**Looking through crystals that contain hydrogen for a crystal with a given elastic constant C12**

Which of 13 crystals that contain hydrogen has an elastic constant C12 of 40 GPa, within 3 GPa? We calculate the elastic constant C12 one candidate at a time with PET-MAD-S 1.6 in UPET 0.3.1. For each candidate, the volume per atom is known from earlier calculations and appears below.

```
candidate	volume per atom (Å³)
Rb4HCl3 (P4/mmm)	34.750
Cs2LiGaH6 (P-3m1)	16.299
CsRbH2 (R-3m)	29.294
Sr2AsH (P4/mmm)	26.262
LiCuHBr (R3m)	16.656
LiAgH3 (R3c)	9.313
TiV2H4 (I4_1/a)	7.381
SnH2 (fluorite)	12.688
NaInH4 (R-3m)	11.197
CsNaGeH6 (F-43m)	16.150
Cu2PdH2 (I4/mmm)	8.694
YH2Cl (P6/mmm)	16.860
Cs2HBr (P4/mmm)	34.830
```

For crystals that contain hydrogen, earlier results suggest a simple guide: a larger volume per atom usually comes with a lower elastic constant C12.

1. The search begins with LiCuHBr, which gives 22 GPa.
2. We need to go up, so we try a smaller volume per atom: NaInH4 at 11.197 Å³, which gives 40 GPa.

That meets the target of 40 GPa, and this crystal is the one we were after.